## Screening crystals of space group P6_3mc for a target value of minimum optical phonon frequency

This section follows a search among 12 crystals of space group P6_3mc for a minimum optical phonon frequency of 19.6 cm⁻¹, within 1.0 cm⁻¹, in which the candidates are calculated one at a time with SevenNet-l3i5+D3(BJ) in SevenNet 0.13.0. As a starting point, the following table lists the mean nearest-neighbour distance for each candidate, as known from earlier calculations.

```
candidate	mean nearest-neighbour distance (Å)
TiSiC2	1.929
HfSiC2	1.967
MgS	2.437
GaInSe2	2.561
ZrSiC2	1.980
GaInS2	2.435
ZnHgSe2	2.519
ZnS	2.330
In2TeSe	2.761
Ga2InSb3	2.679
GaInTe2	2.696
HgS	2.567
```

Earlier results for crystals of space group P6_3mc show that those with a larger mean nearest-neighbour distance mostly have a lower minimum optical phonon frequency. This guides the choice among the candidates. For the first candidate, In2TeSe, the minimum optical phonon frequency is found to be 16.1 cm⁻¹. This is too low, so a crystal with a smaller mean nearest-neighbour distance comes next: GaInTe2, whose mean nearest-neighbour distance is 2.696 Å. It gives 15.9 cm⁻¹. The result for GaInTe2 has moved away from the target, against the rule of thumb, so the mean nearest-neighbour distance cannot be all that counts. The search nevertheless goes on. As the last result is too low, we move to Ga2InSb3, whose mean nearest-neighbour distance is smaller at 2.679 Å, and obtain 19.5 cm⁻¹. That agrees with 19.6 cm⁻¹ within the tolerance, so this crystal is the one we were looking for.